Which of 8 crystals that contain magnesium has a refractive index at 193 nm of 1.73, within 0.01? The refractive index at 193 nm is calculated with TASK in VASP 6.6.1, one candidate at a time. The structures used here had been relaxed beforehand with a different method, HSE06.

Here is the minimum direct gap for each candidate, taken from earlier calculations.

| candidate | structure | minimum direct gap (eV) |
|---|---|---|
| Mg5HgO6 | P-6m2 | 0.695 |
| Mg5ZnO6 | P-6m2 | 4.652 |
| Mg3BN3 | P4/mmm | 1.745 |
| MgSiO3 | Cmcm | 7.610 |
| Mg4ZnHgAs4 | P3m1 | 1.065 |
| Mg5CdO6 | P-6m2 | 3.249 |
| MgSiO3 | R-3 | 8.984 |
| MgSiAs2 | I-42d | 2.130 |

For crystals that contain magnesium, earlier data suggest the minimum direct gap and the refractive index at 193 nm mostly move in opposite directions: a larger minimum direct gap usually means a lower refractive index at 193 nm. This steers the search.

We start with Mg5HgO6. Its refractive index at 193 nm comes out at 1.79.

The result is above the target. Moving to a larger minimum direct gap, we try MgSiAs2 (2.130 eV), which gives 1.90.

The result for MgSiAs2 moved away from the target, against the rule of thumb, so minimum direct gap is not all that counts. The search goes on. Since the result is too high, we choose Mg5ZnO6, whose minimum direct gap of 4.652 eV is larger. The calculation gives 1.73.

This crystal meets the target, so the search is done.